### Finding a target ionisation energy among films with (11-20) faces that contain oxygen

Target: an ionisation energy of 5.71 eV, within 0.10 eV. Candidates: 8 films with (11-20) faces that contain oxygen. Method: LDA in CP2K, one calculation at a time. The atomic positions and cells were relaxed with r2SCAN before this step. We start from known values. Earlier calculations give the following band gap for the candidates:

<table>
<tr><th>candidate</th><th>crystal structure</th><th>film</th><th>band gap (eV)</th></tr>
<tr><td>ScGaCu2O4(11-20)</td><td>P-3m1</td><td>7.7 Å</td><td>0.902</td></tr>
<tr><td>NaSbO3(11-20)</td><td>R-3</td><td>10.7 Å</td><td>1.967</td></tr>
<tr><td>AlInO3(11-20)</td><td>R3m</td><td>8.1 Å</td><td>1.457</td></tr>
<tr><td>Al2O3(11-20)</td><td>R3m</td><td>9.1 Å</td><td>3.323</td></tr>
<tr><td>La2ZnNiO6(11-20)</td><td>R-3</td><td>5.5 Å</td><td>0.223</td></tr>
<tr><td>GaAgO2(11-20)</td><td>R-3m</td><td>9.0 Å</td><td>0.642</td></tr>
<tr><td>CdHClO(11-20)</td><td>P6_3mc</td><td>3.7 Å</td><td>3.352</td></tr>
<tr><td>La2SO2(11-20)</td><td>P-3m1</td><td>6.0 Å</td><td>2.068</td></tr>
</table>

Earlier data on films with (11-20) faces that contain oxygen help here. Those with a larger band gap tend to have a higher ionisation energy. So the band gap points to the next candidate.

CdHClO(11-20) is calculated first. It gives 7.79 eV. Too high. Next comes a crystal with a smaller band gap, AlInO3(11-20) (1.457 eV). Result: 6.77 eV. The last result is too high. So a crystal with a smaller band gap is next: GaAgO2(11-20), with 0.642 eV. It gives 5.67 eV. The tolerance is met, so this is the crystal we wanted.